### Choice of strain along [11-20] under uniaxial stress for a target transverse strain of ZnCdTe2 (P3m1)

The aim is to find the strain along [11-20] under uniaxial stress at which the transverse strain of ZnCdTe2 (P3m1) reaches 0.35 %, within 0.04 %. Calculations with PBEsol in GPAW are used. The available settings are limited to -1.5, -0.75, +0.75 and +1.5 %.

The run at -0.75 % comes first and gives 0.23 %.

As the value is too low and a crystal that is stretched in one direction usually shrinks across it, the next run uses -1.5 %. The result is 0.45 %.

With the target of 0.35 % falling between the results for the neighbouring settings -1.5 % and -0.75 %, and neither within tolerance, the search ends without a match. The best available setting is -1.5 %, giving 0.45 %. The target would be reached at about -1.16 % on a straight line between the two.